## Which of the films that contain oxygen has the wanted ionisation energy

We look among 15 films that contain oxygen for one with an ionisation energy of 7.4 eV, within 0.1 eV. Each candidate is calculated separately with PBEsol in Quantum ESPRESSO. Earlier calculations give the band gap of each candidate, as listed in the table below.

| candidate | crystal structure | film | band gap (eV) |
|---|---|---|---|
| ZrTiO4(100) | I-4m2 | 9.7 Å | 2.40 |
| ScGaO3(10-10) | P6_3/mmc | 5.7 Å | 1.41 |
| BAsO4(100) | I-4 | 4.5 Å | 2.71 |
| BeO(11-20) | wurtzite | 5.4 Å | 5.89 |
| TiGeO4(010) | Cmmm | 6.4 Å | 1.82 |
| ZnWO4(001) | P2/c | 4.9 Å | 3.91 |
| AlIn2Cu3O6(100) | C2/m | 15.2 Å | 0.43 |
| CaMnO3(100) | Pnma | 10.6 Å | 0.32 |
| Al2O3(0001) | P3_121 | 8.3 Å | 3.51 |
| ScGa2InO6(10-10) | P-3m1 | 11.5 Å | 1.89 |
| TaAlO4(010) | C2/c | 5.0 Å | 3.12 |
| SrNiO3(10-10) | P6_3mc | 4.6 Å | 0.97 |
| MgZn5O6(10-10) | P31m | 14.6 Å | 1.39 |
| Sc2GaInO6(10-10) | P-3m1 | 11.7 Å | 2.02 |
| MgAlGaO4(11-20) | R3m | 6.3 Å | 2.61 |

In earlier work on films that contain oxygen, crystals with a larger band gap mostly had a higher ionisation energy. We rely on this trend, within films that contain oxygen, to pick the next candidate.

The first candidate is SrNiO3(10-10), and its ionisation energy comes out as 3.9 eV. As the value falls short of the target, the next candidate is chosen with a larger band gap. This is BeO(11-20) (5.89 eV), which yields 7.4 eV. So this is the crystal we were looking for.